A target mean nearest-neighbour distance among crystals that contain tellurium

The question was which of 9 crystals that contain tellurium reaches a mean nearest-neighbour distance of 3.3023 Å within 0.0200 Å, and we answered it by calculating one candidate at a time with PBE+SOC in SIESTA 5.4.2.

For each candidate the mean atomic mass was known beforehand, as the table shows.

| candidate | structure | mean atomic mass (u) |
|---|---|---|
| LiAgTe | P4/nmm | 80.8 |
| CaTe | rock salt | 83.8 |
| GeTe | rock salt | 100.1 |
| BeTe | wurtzite | 68.3 |
| CdTe | rock salt | 120.0 |
| SnTe | rock salt | 123.2 |
| PbTe | rock salt | 167.4 |
| MgTe | zinc blende | 76.0 |
| HgSnTeSe | Pmm2 | 131.5 |

The choice is guided by earlier results for crystals that contain tellurium, in which a higher mean atomic mass mostly came with a larger mean nearest-neighbour distance.

For GeTe, the first candidate, the mean nearest-neighbour distance is 3.0364 Å.

Too low, so a higher mean atomic mass was needed next. HgSnTeSe, with a mean atomic mass of 131.5 u, yields 2.8792 Å.

With HgSnTeSe the value moved the wrong way, so the mean atomic mass is not the only factor at work, and we carried on with the remaining candidates. Since the result is too low, we chose PbTe, whose mean atomic mass is higher at 167.4 u, and obtained 3.2954 Å.

This lies within the tolerance around the target of 3.3023 Å, so this crystal is the one sought, found after three runs.